The goal is a volume per atom of 8.690 Å³, within 0.009 Å³, for TiVCN (P4/mmm). The setting to adjust is the strain along [001] under uniaxial stress, and each run uses GFN1-xTB in tblite. You may choose from -2, -1, 0, +1 and +2 %, and no other settings are possible.

Starting at 0 %, the result is 8.788 Å³.

So far the result is too high, and it is known that stretching a crystal usually gives it more volume. The search therefore continues with -2 % and obtains 8.695 Å³.

With this, the result is within the tolerance and we stop after two runs.